At which shear strain between [100] and [001] does the mean nearest-neighbour distance of Cu7Ir (P4/mmm) reach 2.4718 Å, within 0.0030 Å? Calculations with r2SCAN in VASP answer this. The available settings are limited to 0, +1.8, +3.6 and +5.4 %.

The run at 0 % comes first and gives 2.5357 Å. The starting setting lay at the limit of the range, and its value exceeded the target. All remaining candidates lay on one side of it. +3.6 % was tried next and gave 2.4937 Å. A linear estimate from the last two results puts the target near +5.5 %. The closest setting is +5.4 %, which gives 2.4702 Å. This is within the tolerance. The search ends after three runs.